# Which of the crystals with the Heusler structure that contain germanium has the Fermi velocity we need

I looked for one of 17 crystals with the Heusler structure that contain germanium with a Fermi velocity of 5.2 ×10⁵ m/s within 0.2 ×10⁵ m/s, calculating the candidates one by one with PBEsol in GPAW. The candidates' mean nearest-neighbour distances, from calculations done earlier, are set out in this table:

| candidate | mean nearest-neighbour distance (Å) |
|---|---|
| InNi2Ge | 2.612 |
| Ni2AuGe | 2.570 |
| ScRuGe2 | 2.718 |
| MnCo2Ge | 2.454 |
| LiPd2Ge | 2.598 |
| ZnNi2Ge | 2.479 |
| MnNi2Ge | 2.478 |
| Ni2HgGe | 2.617 |
| Co2NiGe | 2.427 |
| LiAg2Ge | 2.731 |
| BeCo2Ge | 2.358 |
| Co2PdGe | 2.518 |
| InCo2Ge | 2.586 |
| AgPd2Ge | 2.696 |
| Li2CdGe | 2.753 |
| LiPt2Ge | 2.609 |
| AuPd2Ge | 2.720 |

Past results for crystals with the Heusler structure that contain germanium show the mean nearest-neighbour distance and Fermi velocity rising together for the most part, with a larger mean nearest-neighbour distance generally meaning a higher Fermi velocity. That shaped the order of the search. The first candidate was BeCo2Ge, with a Fermi velocity of 2.9 ×10⁵ m/s. Too low, so I moved to a crystal with a larger mean nearest-neighbour distance, namely ZnNi2Ge (2.479 Å), which gave 6.4 ×10⁵ m/s. Going by a straight line through the last two results, the target should lie at a mean nearest-neighbour distance near 2.438 Å. I chose Co2NiGe (2.427 Å), the closest of those not yet tried, and got 2.3 ×10⁵ m/s. A linear estimate based on the last two runs points to a mean nearest-neighbour distance of about 2.464 Å, so I took MnCo2Ge, whose mean nearest-neighbour distance of 2.454 Å is the nearest remaining. It gave 5.1 ×10⁵ m/s. So the answer is MnCo2Ge, at 5.1 ×10⁵ m/s, found in four runs.